## Control of volume per atom in Ti2TaVSi4 (Pmmm) by strain along [010] under uniaxial stress

For Ti2TaVSi4 (Pmmm), the strain along [010] under uniaxial stress is varied until the calculated volume per atom equals 14.044 Å³ within 0.010 Å³. All runs use PBEsol in Quantum ESPRESSO. Calculations are available only at the following settings: -1.5, -0.75, 0, +0.75 and +1.5 %.

A first calculation at 0 % yields 14.102 Å³. The value so far is too high. Since stretching a crystal usually gives it more volume, the next run uses -1.5 %, which gives 13.984 Å³. From a straight line through the previous two points, the target should be reached at roughly -0.74 %. The next run, at -0.75 %, gives 14.041 Å³. This meets the tolerance, and the search is complete after three runs.

The runs described above are listed below in the order in which they were made.

| strain (%) | volume per atom (Å³) |
|---|---|
| 0 | 14.102 |
| -1.5 | 13.984 |
| -0.75 | 14.041 |